Target: a minimum direct gap of 1.0 eV, within 0.1 eV. Candidates: 13 crystals that contain tin. Method: PBE in Quantum ESPRESSO, one candidate per run. The crystal structures were relaxed with PBEsol beforehand. The table lists the mean atomic mass of each candidate, which is already known.

```
candidate	structure	mean atomic mass (u)
Si4GeSnO12	C2	28
SnC	wurtzite	65
Mg3ZnSn2O8	R-3m	36
KScSn2O6	P4/mmm	42
ZrSnO4	I-4m2	46
Si3SnO8	C2/m	28
HfSnO4	P4/mmm	60
SiSn	zinc blende	73
SrTi2SnO6	P4/mmm	40
SnPb2TeSe2	I4mm	136
La2ZnSnO6	P4/mmm	56
SiGeSn2O6	R3	43
Ba2SrSn3O9	P4/mmm	57
```

This trend holds for crystals that contain tin in earlier results: a higher mean atomic mass mostly means a smaller minimum direct gap. It guides the next choice.

The search begins with Si4GeSnO12, which gives 3.9 eV. Too high, so a crystal with a higher mean atomic mass is tried: SnC, at 65 u, which gives 1.0 eV. The tolerance is met. The search is complete after two runs.